### Strain along [100] under uniaxial stress needed for a given Fermi velocity of Ti2AlCu (Cmmm)

For Ti2AlCu (Cmmm), the strain along [100] under uniaxial stress is adjusted until the Fermi velocity comes to 3.097 ×10⁵ m/s, within 0.010 ×10⁵ m/s. The Fermi velocity is calculated with r2SCAN in VASP 6.6.1. Runs are available only at 0, +1.2, +2.4 and +3.6 %.

The first setting is 0 %. It gives 3.200 ×10⁵ m/s.

The starting setting was the most extreme one available. Its value exceeded the target. Settings on the far side do not exist, so the search moved the other way. With +2.4 %, the value is 3.013 ×10⁵ m/s.

A linear estimate from the last two runs puts the target near +1.3 %. The closest setting is +1.2 %, which gives 3.101 ×10⁵ m/s.

This value lies close enough to the target of 3.097 ×10⁵ m/s. The search is complete.